The question here is the biaxial strain in the (001) plane at which CaF2 (fluorite) attains a volume per atom of 14.119 Å³, within 0.050 Å³, and it is answered by calculations with r2SCAN in VASP 6.6.1. Runs could be performed at 0, +1.5, +3 and +4.5 % and at no other settings.

To begin with, a run at 0 % gives 13.500 Å³. The value so far was too low. Since stretching a crystal usually gives it more volume, the next run moved to +3 %, which gave 14.090 Å³. That result is within the tolerance, and no further runs were needed.